We have 10 films that contain nitrogen. We look for one with a surface energy of 0.45 J/m², within 0.06 J/m². Each candidate is calculated separately with AM05, using SIESTA. From earlier calculations, each candidate has a known mean nearest-neighbour distance. The table gives them.

```
candidate,crystal structure,film,mean nearest-neighbour distance (Å)
Na3N(11-20),P6/mmm,6.6 Å,2.356
Cd2NF(11-20),R-3m,3.5 Å,2.217
YSc2N3(110),I4/mmm,9.3 Å,2.209
TiHgN2(11-20),P3m1,3.4 Å,1.909
SrZnNF(100),P4/nmm,5.5 Å,2.165
Ba2N(10-11),R-3m,16.8 Å,2.636
AlN(11-20),wurtzite,9.4 Å,1.852
Hf3C2N(001),I4/mmm,13.7 Å,2.220
ZrNF(110),half-Heusler,9.1 Å,2.148
InN(110),zinc blende,16.1 Å,2.153
```

To choose, we look at earlier results for films that contain nitrogen. There, a lower surface energy mostly goes with a larger mean nearest-neighbour distance. We start with YSc2N3(110). The result is 1.09 J/m². This is too high. So we pick a crystal with a larger mean nearest-neighbour distance: Na3N(11-20), with 2.356 Å. It gives 0.46 J/m². This is the crystal sought. We found it after two runs.